Which of the crystals that contain lithium has the wanted refractive index

The question is which of 8 crystals that contain lithium has a refractive index of 1.716, within 0.020. The refractive index is calculated with PBE+D3(BJ) in Quantum ESPRESSO, one candidate at a time. Earlier calculations give the band gap of each candidate, as listed in the table below.

| candidate | structure | band gap (eV) |
|---|---|---|
| LiInBr4 | Cmmm | 1.5 |
| LiCuBr2 | P-4m2 | 1.8 |
| LiH2N | I-4 | 3.6 |
| LiH2N | P4_2/ncm | 3.5 |
| LiH2N | Pccn | 3.3 |
| LiHO | P4/nmm | 4.4 |
| LiAsNF | R3m | 1.5 |
| LiAlBr4 | Cmmm | 2.4 |

Among crystals that contain lithium, a larger band gap has generally gone together with a lower refractive index in earlier results, which helps to decide which candidate to try.

The crystal LiCuBr2 comes first, and its refractive index turns out to be 2.029.

As the result is too high, the search moves to a larger band gap and takes LiH2N (Pccn) (3.3 eV), which comes out at 1.726.

The value is close enough to the target of 1.716, so the search ends with this crystal.